Calculations with PBEsol, performed in the unnamed plane-wave code for one candidate at a time, are used to find which of 13 crystals that contain lithium has a band gap of 2.0 eV to within 0.2 eV. The mean nearest-neighbour distance of each candidate is known from earlier calculations and is listed below.

\begin{tabular}{lrr}
\hline
candidate & structure & mean nearest-neighbour distance (Å) \\
\hline
NaLiNb2O6 & C2/c & 1.96 \\
LiTaNbAgO6 & R3 & 1.97 \\
LiInSn & half-Heusler & 2.79 \\
LiTi2BiO6 & R3 & 1.93 \\
KLiMnCl6 & P312 & 2.38 \\
LiGe2N3 & Cmc2\_1 & 1.87 \\
LiCuO & Cmme & 1.82 \\
Li2La2GaIn11 & Fmm2 & 3.11 \\
LiNb2O5 & Pmmn & 1.91 \\
LiIn & CsCl type & 2.90 \\
LiNbAlP3 & Ama2 & 2.39 \\
LiScO2 & R-3m & 1.85 \\
Li5NCl2 & R-3m & 2.18 \\
\hline
\end{tabular}

The choice of candidates is guided by earlier results for crystals that contain lithium, in which a larger mean nearest-neighbour distance mostly accompanies a smaller band gap.

The first candidate is LiScO2, with a calculated band gap of 3.8 eV. This is too high, so a crystal with a larger mean nearest-neighbour distance is taken next. The choice is LiNbAlP3, with a mean nearest-neighbour distance of 2.39 Å, and it gives 0.0 eV. A straight line through the last two results puts the target at a mean nearest-neighbour distance of about 2.11 Å. Of the remaining candidates, Li5NCl2 comes closest, at 2.18 Å, and gives 2.0 eV. This result matches the target within the tolerance, so the crystal is the one being looked for. The search required three runs.